Which of 13 crystals that contain cadmium has a linear thermal expansion coefficient at 300 K of 3.00 ×10⁻⁶/K, within 0.60 ×10⁻⁶/K? We calculate the linear thermal expansion coefficient at 300 K for one candidate at a time, with PBEsol in VASP. The table below shows the shear modulus for each candidate, taken from earlier calculations.

| candidate | shear modulus (GPa) |
|---|---|
| CdPb2S3 (P-3m1) | 26.5 |
| CdPb3Te4 (R-3m) | 19.3 |
| TiCd2SnO6 (R3) | 47.0 |
| Al2CdSe4 (I-4) | 20.1 |
| LuCd (CsCl type) | 32.1 |
| CdHgS2 (P3m1) | 16.5 |
| MgCd2TeS2 (P3m1) | 15.6 |
| CaCd3F8 (Pm-3m) | 33.7 |
| ZnCd3S4 (P-4m2) | 20.2 |
| Al2CdS4 (I-4) | 22.3 |
| MgCdSeS (P3m1) | 15.8 |
| ZnCdTe2 (P3m1) | 17.5 |
| LiMgCdPd (F-43m) | 27.1 |

For crystals that contain cadmium, earlier results link the two properties: when the shear modulus is higher, the linear thermal expansion coefficient at 300 K is mostly larger. We choose candidates with this in mind.

Candidate one is Al2CdS4. The calculation gives 6.97 ×10⁻⁶/K. We need a lower value, so we move to a lower shear modulus. CdHgS2 has 16.5 GPa and gives 3.16 ×10⁻⁶/K. This is the crystal we are looking for, so the search ends.